We looked among 12 crystals of space group P6/mmm for one whose density came to 7.0 g/cm³, within 0.2 g/cm³, calculating one candidate after another with PBE in VASP. Each candidate's mean atomic mass was already available and is listed below.

| candidate | mean atomic mass (u) |
|---|---|
| Lu2Si3P | 77.5 |
| KLu2Al3 | 78.3 |
| B3C | 11.1 |
| Ca2Sc | 41.7 |
| Zr2SeS2 | 65.1 |
| NbAg3 | 104.1 |
| TlPS4 | 60.6 |
| Zr2TaGe2 | 101.7 |
| ScSiS4 | 33.5 |
| Ge7Cl | 68.0 |
| Si3As2 | 46.8 |
| AlRh2 | 77.6 |

Among crystals of space group P6/mmm, a higher mean atomic mass had mostly gone together with a higher density in earlier results. The search made use of this.

The first candidate was TlPS4, with a density of 4.8 g/cm³. That was too low, so the next candidate had a higher mean atomic mass: KLu2Al3, with 78.3 u. It gave 4.7 g/cm³. KLu2Al3 went against the rule of thumb and moved the result away from the target. Other factors besides the mean atomic mass were at work, and the search continued. Since the value was below the target, NbAg3 was tried next, with a higher mean atomic mass of 104.1 u. The result was 7.0 g/cm³. This crystal met the target, and the search ended there.